Which biaxial strain in the (0001) plane brings the density of AlSb (wurtzite) to 4.21 g/cm³, within 0.02 g/cm³? PBE calculations in Quantum ESPRESSO 7.5 are made at several settings to find out. Runs are available only at -4.5, -3, -1.5 and 0 %.

A first calculation at 0 % yields 4.10 g/cm³. It is known that stretching a crystal usually lowers its density. The value so far being too low, −3 % was chosen next and gave 4.30 g/cm³. A linear estimate points to roughly −1.7 %, so the next run is at the nearest setting, −1.5 %. It gives 4.20 g/cm³. The value is close enough to the target, so no further run is needed. The search took three runs.